### Finding the pressure at which H3C4S2NO (P-1) has the wanted effective hole mass

At which pressure does H3C4S2NO (P-1) reach an effective hole mass of 0.62 mₑ, within 0.01 mₑ? We settle this with rVV10 calculations done in VASP. The calculations can be done at 0, 0.5, 1 and 1.5 GPa and at no other settings.

The search begins at 0 GPa, with a result of 0.75 mₑ.

The first run already used the setting at the end of the range, and its value came out too high. Only settings on one side remain, so the next run used 1 GPa, which gave 0.62 mₑ.

The value is within the tolerance, and we stopped the search at this point, after two runs in total.